### Finding the pressure that gives Mg3SbP (P3m1) a chosen density

For Mg3SbP (P3m1), the density should reach 3.48 g/cm³, within 0.02 g/cm³. The pressure needed is found with PBEsol in GPAW. Calculations are available only at 0, 2, 4 and 6 GPa.

A first run at 0 GPa yields 3.35 g/cm³.

2 GPa comes next and gives 3.47 g/cm³. It was chosen because the value so far is too low and pressure raises the density. This meets the target of 3.48 g/cm³ within the tolerance after two runs.